Calculations at the vdW-DF-cx level in SIESTA 5.4.2 are used here to find, one by one, which of 14 crystals that contain tantalum has a density of states near the Fermi level of 0.42 states/eV per atom, within 0.02 states/eV per atom. Listed here is mean nearest-neighbour distance for the candidates, as found in earlier calculations.

\begin{tabular}{lrr}
\hline
candidate & structure & mean nearest-neighbour distance (Å) \\
\hline
ZrTaSi2Ge2 & C2 & 2.6429 \\
TiTaAl3Co & Amm2 & 2.6371 \\
TaNbW2 & Pmmm & 2.7797 \\
TaVW2 & P4/mmm & 2.7246 \\
TaNbC2 & R-3m & 2.2241 \\
TiTaSi2Ge2 & C2 & 2.5926 \\
TaMoS4 & Pm & 2.4303 \\
Ti3TaSi3Ge & Pm & 2.5881 \\
TaPtTe2S2 & P2/m & 2.5628 \\
TiTaSi2 & Cmmm & 2.5752 \\
Sr2TaFeO6 & P4/mmm & 2.0983 \\
TaWSi & P3m1 & 2.5658 \\
TaRuWMo & F-43m & 2.7264 \\
TaVWP3 & Cm & 2.4291 \\
\hline
\end{tabular}

Among crystals that contain tantalum, a larger mean nearest-neighbour distance has mostly gone with a higher density of states near the Fermi level in earlier results, and the choice here follows this.

The search begins with TaVW2, which gives 0.75 states/eV per atom. Since the result is above the target, TaVWP3 is chosen next for its smaller mean nearest-neighbour distance of 2.4291 Å. Its result is 0.43 states/eV per atom. With this result the crystal that was looked for has been found.